Biaxial strain in the (010) plane that gives Ni4Si3Ge (Pm) the wanted volume per atom

This run series determines the biaxial strain in the (010) plane at which the volume per atom of Ni4Si3Ge (Pm) reaches 12.63 Å³, within 0.01 Å³. Each run is a SevenNet-l3i5 calculation in SevenNet 0.13.0. The available settings are limited to -1.2, 0, +1.2 and +2.4 %.

A first calculation is made at 0 %. It returns 12.51 Å³. The current value is too low. It is known that stretching a crystal usually gives it more volume. The search therefore moves to +1.2 %, which gives 12.57 Å³. The linear estimate through the two latest points is +2.4 %. Rounded to an available setting, this is +2.4 %. The calculation there gives 12.63 Å³. The result matches the target of 12.63 Å³ within the tolerance. No further runs are needed.

Each run of the workflow has one row in the table below. The rows keep the order of the runs.

```
strain (%)  volume per atom (Å³)
0                          12.51
1.2                        12.57
2.4                        12.63
```